### Which biaxial strain in the (100) plane gives the wanted volume per atom for W2Si3Ge (Amm2)

The task is to find the biaxial strain in the (100) plane at which the volume per atom of W2Si3Ge (Amm2) reaches 13.80 Å³, within 0.07 Å³. Calculations with PET-OMAD-S in UPET answer it. Only -3, -1.5, 0, +1.5 and +3 % can be used. Other settings are not available for runs.

A first calculation at −1.5 % gives 13.43 Å³. The value so far is too low. It is known that stretching a crystal usually gives it more volume. The next setting is therefore 0 %. It gives 13.76 Å³. The result meets the target of 13.80 Å³ within the tolerance. The search stops after two runs.